Finding the biaxial strain in the (0001) plane that gives SiPbC2 (P3m1) a wanted minimum direct gap

We want the minimum direct gap of SiPbC2 (P3m1) to come to 0.710 eV, within 0.020 eV, by changing the biaxial strain in the (0001) plane. Calculations with PBEsol in GPAW show when it does. Only the settings -3, -2, -1 and 0 % are available for runs.

Start with 0 %: the result is 0.785 eV. The first result, taken at an end of the range, was too high. That leaves settings on one side only, so we go on with -2 %, which yields 0.591 eV. A straight line through the last two runs reaches the target at about -0.8 %. The nearest available setting is -1 %, which gives 0.701 eV. This is within the tolerance, so the search stops here.